Problem: find one of 9 crystals of space group Pm-3 with a density of states near the Fermi level of 1.22 states/eV per atom, allowing 0.03 states/eV per atom. Calculations use PBE in CP2K 2026.2, one candidate at a time. The crystal structures were relaxed beforehand with PBEsol.

Each candidate's mean atomic mass, known in advance, is given below.

| candidate | mean atomic mass (u) |
|---|---|
| Ti6AuIr | 84.5 |
| V6AlGe | 50.7 |
| AlPtMo6 | 99.7 |
| Nb6ZnNi | 85.2 |
| AlGaW6 | 150.0 |
| AgPtMo6 | 109.8 |
| V6SiGe | 50.8 |
| Ti6CuIr | 67.9 |
| Ti6AgIr | 73.4 |

Among crystals of space group Pm-3, a higher mean atomic mass mostly goes with a lower density of states near the Fermi level, according to earlier results. The search uses this rule. We begin with Ti6AgIr and obtain 1.30 states/eV per atom. The result exceeds the target. We therefore choose Ti6AuIr, whose mean atomic mass is higher (84.5 u), and obtain 1.21 states/eV per atom. The condition is satisfied, and the search is complete after two runs.